Thickness of a film with (001) faces and the mean nearest-neighbour distance of W2Mo (I4/mmm)

The task is to find the thickness of a film with (001) faces at which the mean nearest-neighbour distance of W2Mo (I4/mmm) reaches 2.6576 Å, within 0.0030 Å. MACE-MPA-0 calculations in MACE 0.3.16 provide the answer. The available runs cover 4.7, 9.4, 14.2 and 18.9 Å and no settings in between.

The first run, at 9.4 Å, gives 2.7100 Å.

Too high. Since one point does not fix the direction, a second run at 14.2 Å follows and yields 2.7199 Å.

The change goes the wrong way. The next run, at 4.7 Å on the other side, gives 2.6559 Å.

That result meets the tolerance, and the search ends after three runs.